We searched 12 crystals that contain zirconium for a Young's modulus of 320.59 GPa within 10.00 GPa, running PET-MAD-S 1.6 in UPET 0.3.1 on one candidate at a time.

Each candidate's mean nearest-neighbour distance, taken from earlier calculations, is given in the table.

| candidate | mean nearest-neighbour distance (Å) |
|---|---|
| ZrMoCN (P3m1) | 2.197 |
| ZrHf3N4 (I4/mmm) | 2.262 |
| Na2Zr3Cl8 (R3m) | 2.654 |
| Zr2WMo3N6 (Cm) | 2.176 |
| ZrWTe4 (Pc) | 2.776 |
| Zr2Nb3N5 (R-3m) | 2.234 |
| ZrNb4C2N3 (R3m) | 2.221 |
| ZrVRu (P-62m) | 2.612 |
| Zr2W3MoN6 (Cm) | 2.186 |
| Zr4Nb3N7 (C2/m) | 2.217 |
| ZrHf4TiN4 (Pm) | 2.241 |
| ZrTaSiGe (Pm) | 2.579 |

Among crystals that contain zirconium, earlier results had shown that the Young's modulus was mostly lower where the mean nearest-neighbour distance was larger. We used this to pick candidates.

The Young's modulus of ZrWTe4, the first candidate, was 57.23 GPa. Too low: the next choice was ZrHf3N4, whose mean nearest-neighbour distance was smaller at 2.262 Å. The result was 325.15 GPa. This was the crystal the search had been looking for, found after two runs.